In this example we ask which of 12 crystals that contain molybdenum has a longitudinal speed of sound of 6.5 km/s, within 0.1 km/s. The longitudinal speed of sound is calculated for one candidate at a time, using PBEsol in the unnamed code.

Earlier calculations have already given the mean nearest-neighbour distance of every candidate. These values are collected in the following table.

| candidate | structure | mean nearest-neighbour distance (Å) |
|---|---|---|
| ScVMo2 | P2/m | 2.647 |
| WMoSi2Ge2 | P4/mmm | 2.623 |
| Mo3Ge | Pm-3n | 2.527 |
| Zr3Mo2 | R-3m | 2.738 |
| TiNb2MoN4 | P3m1 | 2.169 |
| TaPt2Mo5 | P-4m2 | 2.557 |
| ZrMoN2 | P-3m1 | 2.206 |
| VMoN2 | Pnnm | 2.088 |
| Nb5MoN6 | P-6m2 | 2.180 |
| WMo2Si6 | C222 | 2.551 |
| AlMoC2 | P-6m2 | 2.010 |
| TaMo2CN2 | P3m1 | 2.171 |

Within crystals that contain molybdenum, earlier results show that the longitudinal speed of sound is mostly lower when the mean nearest-neighbour distance is larger. This observation guides the choice that follows.

For the first run we choose VMoN2, and obtain 9.2 km/s.

This is too high, so we next choose a crystal with a larger mean nearest-neighbour distance: TaPt2Mo5, whose mean nearest-neighbour distance is 2.557 Å. It gives 5.4 km/s.

Since the value is too low, the next candidate should have a smaller mean nearest-neighbour distance. We take ZrMoN2 (2.206 Å) and find 8.2 km/s.

The result lies above the target. We therefore turn to Mo3Ge, which has a larger mean nearest-neighbour distance of 2.527 Å, and obtain 6.5 km/s.

This is the crystal we were looking for, and the search ends here after four runs.